Let's find the share of Ba replaced by Sr at which the lattice parameter a of BaTiO3 (cubic perovskite) hits 3.97 Å, within 0.01 Å. We use SevenNet 0.13.0 with SevenNet-0 for each run. The settings we can run are 0, 33.3, 66.7 and 100 %, and those are the only ones available to us.

Starting at 0 %, we get 4.04 Å.

Since the first run sat at one end of the range and its value was already too high, there is only one direction left to go. So we move to 66.7 %, which gives 3.97 Å.

That falls within the tolerance, so we are done.